Locating the biaxial strain in the (001) plane at which TiSiN2O (P2_1) reaches a set volume per atom

The aim is to find the biaxial strain in the (001) plane at which TiSiN2O (P2_1) has a volume per atom of 14.06 Å³, to within 0.03 Å³. Calculations use LDA in VASP. The setting can take the values 0, +1.5, +3 and +4.5 %, and runs at intermediate settings are not possible.

A first run at 0 % yields 13.85 Å³. So far the result is too low. It is known that stretching a crystal usually gives it more volume. This points to +1.5 % as the next setting, which yields 14.05 Å³. That meets the target of 14.06 Å³ within the tolerance. The search ends after two runs.